For MgO (rock salt), we look for the strain along [111] under uniaxial stress that gives a minimum direct gap of 4.484 eV within 0.010 eV, using PBEsol calculations in Quantum ESPRESSO. We restrict the calculations to the settings 0, +0.75, +1.5 and +2.25 %, since the setup admits no others.

At 0 %, the first calculation yields 4.635 eV.

With the first setting at the edge of the range and its value too high, the search has only one direction to go. It proceeds to +1.5 %, which gives 4.484 eV.

That meets the tolerance, so no further run is needed.